Among 9 crystals of space group P-6m2, which one has a maximum atomic spin moment of 1.83 μB, to within 0.05 μB? Candidates are calculated one after the other with AM05 in VASP. The following table gives the volume per atom of each candidate, taken from previous calculations.

```
candidate   volume per atom (Å³)
Ti3Mn3Sn2                  15.31
Co5Pd                      11.15
ZrCrN2                     10.01
Mn2CoRhGe2                 12.68
Ta3Mn3Sn2                  16.13
Mn2CoIrGe2                 12.87
Sc3Mn3Sn2                  18.10
MgCuO2                     10.85
Mn2ZnCoGe2                 12.58
```

For crystals of space group P-6m2, previous results indicate that the maximum atomic spin moment is mostly larger where the volume per atom is larger. The next candidate is chosen on this basis.

1. ZrCrN2 is taken as the first candidate. The calculated maximum atomic spin moment is 1.64 μB.
2. The value lies below the target. The search therefore moves to MgCuO2, whose volume per atom of 10.85 Å³ is larger, and obtains 0.21 μB.
3. Contrary to expectation, the result for MgCuO2 is further from the target. The volume per atom alone does not account for the behaviour, and the search continues. Since the result falls short of the target, the next candidate should have a larger volume per atom. Ta3Mn3Sn2, at 16.13 Å³, is selected and yields 1.81 μB.

This crystal meets the criterion, and no further candidates need to be examined.